At which pressure does GaIn2As2P (Immm) have a lattice parameter c of 11.5075 Å? Tolerance 0.0090 Å. Runs use LDA in SIESTA 5.4.2. The available settings are 0, 1, 2 and 4 GPa. Nothing in between can be run.

First calculation at 0 GPa gives 11.6049 Å. 1 GPa is next, because pressure usually shortens the lattice parameters and the value so far is too high. It gives 11.5555 Å.

By a straight line through the last two points, the target lies at about 2.0 GPa. The run at 2 GPa, the closest setting available, gives 11.5115 Å. This is within the tolerance of the target. The search ends.